Screening of sheets that contain hafnium for a target ionisation energy

Among 16 sheets that contain hafnium, a crystal with an ionisation energy of 6.075 eV (tolerance 0.040 eV) is sought. Candidates are calculated one after the other with PBE+D3(BJ) using VASP 6.6.1. For each candidate, the mean nearest-neighbour distance from earlier calculations is given in the table below.

| candidate | form | mean nearest-neighbour distance (Å) |
|---|---|---|
| HfSnSe4 | 2 layers | 2.686 |
| HfS3 | single layer | 2.334 |
| HfTiS4 | single layer | 2.455 |
| ZrHf3N4Cl4 | 2 layers | 2.318 |
| ZrHf3Se8 | 2 layers | 2.669 |
| HfS2 | parallel, S over Hf | 2.539 |
| Zr2Hf2Se3S5 | single layer | 2.576 |
| ZrHf3Se4S4 | 2 layers | 2.583 |
| ZrHfO4 | single layer | 2.103 |
| HfBrN | 2 layers | 2.327 |
| ZrHf2Se3S3 | 2 layers | 2.580 |
| Zr2HfSe6 | 2 layers | 2.673 |
| HfIN | 2 layers | 2.443 |
| ZrHf2SeS5 | single layer | 2.553 |
| ZrHfS4 | 4 layers | 2.540 |
| Hf4TiS10 | 2 layers | 2.498 |

Among sheets that contain hafnium, those with a larger mean nearest-neighbour distance have mostly been found to have a lower ionisation energy. The choice is guided accordingly.

A first calculation is made for Zr2HfSe6, giving 5.472 eV.

Too low a value calls for a smaller mean nearest-neighbour distance, and HfS2, with 2.539 Å, is calculated next, yielding 6.308 eV.

By a straight line through the last two points, the target lies near a mean nearest-neighbour distance of 2.576 Å. Zr2Hf2Se3S5, with 2.576 Å, comes closest and gives 5.854 eV.

A straight line through the last two results puts the target at a mean nearest-neighbour distance of about 2.558 Å. Of the remaining candidates, ZrHf2SeS5 comes nearest (2.553 Å) and gives 6.059 eV.

The search is ended here, since this crystal is the one sought. It was found after four runs.